Finding the share of Ti replaced by Pd that gives TiO2 (I4_1/amd) the wanted maximum gap near the Fermi level

This entry searches for the share of Ti replaced by Pd at which the maximum gap near the Fermi level of TiO2 (I4_1/amd) is 1.23 eV, allowing 0.05 eV. OFR2 calculations in VASP supply the values. Structural relaxation was done beforehand with HSE06. The calculations can be set up at 0, 5.56, 10 and 25 %, and at no other settings.

The run at 0 % comes out at 2.29 eV. The value from the first run, taken at an end of the range, was too high. The settings left to try all lie on the same side of it. Of these, 10 % is next, with a result of 1.77 eV.

A straight line through the last two runs reaches the target at about 20.4 %. The nearest available setting is 25 %, which gives 1.23 eV. That is close enough to the target of 1.23 eV, and the search stops after three runs.